Using PET-OMat-S in UPET 0.3.1, I searched for the pressure at which Al2Co4Si3Ge (Cm) has a volume per atom of 12.0 Å³, within 0.1 Å³. Settings other than 0, 5, 10 and 15 GPa could not be run, so only those values are covered.

First try: 0 GPa, which gives 12.8 Å³.

So far the result is too high, and pressure lowers the volume per atom. That points to 10 GPa, and running it gave 12.1 Å³.

That is within tolerance of the target, so the search stops here.